## Effective electron mass across crystals that contain oxygen: locating a wanted value

Our target is an effective electron mass of 0.432 mₑ, with a tolerance of 0.050 mₑ, somewhere among 15 crystals that contain oxygen. We calculate the candidates one by one with PBEsol+U in Quantum ESPRESSO.

Earlier calculations have already provided the band gap of these candidates. They are listed here.

```
candidate           band gap (eV)
HfO2 (P4_2/nmc)             4.637
LiCrO2 (R-3m)               2.450
SnSiO4 (F-43m)              2.933
LiScO2 (R-3m)               3.788
SnSiO4 (Cmmm)               2.111
BaSrHfTiO6 (F-43m)          2.779
HfSiO4 (Cmmm)               1.849
BaSrTiSnO6 (F-43m)          3.103
MgHfTiPbO6 (F-43m)          1.781
ZrO2 (P4_2/nmc)             4.005
SiGeO4 (Cmmm)               3.067
Mg4ZnO5 (I4/m)              3.565
SrLaZnSbO6 (F-43m)          2.551
Zr3HfO8 (P-43m)             4.115
TiSiO4 (F-43m)              4.232
```

For crystals that contain oxygen, earlier results suggest that the effective electron mass is mostly larger when the band gap is larger. The choice of candidates follows this trend. Our first calculation, for Zr3HfO8, gives an effective electron mass of 1.218 mₑ. That is too high, so the next candidate has a smaller band gap: BaSrTiSnO6, with 3.103 eV. It gives 0.480 mₑ. This is the crystal the search was looking for.